# Finding the pressure that gives NiPtSi2 (Pmc2_1) a chosen lattice parameter a

We look for the pressure at which NiPtSi2 (Pmc2_1) has a lattice parameter a of 3.4187 Å. A result within 0.0040 Å of this counts as a match. All runs use PBEsol in the unnamed code. It helps to know from the start that runs are possible only at 0, 5, 10 and 15 GPa and at no setting in between.

The search starts at 0 GPa, where the result is 3.4485 Å.

At this point the result is too high. Here a basic fact helps us: pressure usually shortens the lattice parameters. Following it, we choose 10 GPa for the next run and obtain 3.3933 Å.

A straight line through the last two runs reaches the target at about 5.4 GPa. The nearest setting available is 5 GPa, and it gives 3.4192 Å.

That result lies within the tolerance, and we can stop here. The search took three runs.